The aim is a crystal with a maximum zone-centre phonon frequency without LO shift of 319.2 cm⁻¹, within 20.0 cm⁻¹, chosen from 9 crystals of three elements. Candidates are calculated one by one with WC in SIESTA. What I have to start with is the mean atomic mass of each candidate, listed below.

\begin{tabular}{lr}
\hline
candidate & mean atomic mass (u) \\
\hline
Mg2ZrO4 (spinel) & 29.12 \\
CdCuS2 (C2/m) & 60.02 \\
Sr3Bi2O8 (R-3m) & 62.22 \\
Ga4SbP3 (Amm2) & 61.70 \\
Hg3PbTe4 (P-43m) & 164.92 \\
Na4HgAs2 (R-3m) & 63.20 \\
KNaO (half-Heusler) & 26.03 \\
LaH2F (P6/mmm) & 39.98 \\
GaInSb2 (R3m) & 107.02 \\
\hline
\end{tabular}

Earlier results tell me that, for crystals of three elements, the maximum zone-centre phonon frequency without LO shift mostly goes down when the mean atomic mass goes up. This guides which candidate I try next. Starting with Na4HgAs2, I get 247.5 cm⁻¹. Since the value lies below the target, I choose a crystal with a lower mean atomic mass. This is CdCuS2 (60.02 u), which gives 319.3 cm⁻¹. That meets the target 319.2 cm⁻¹ within the tolerance, so the search ends with this crystal.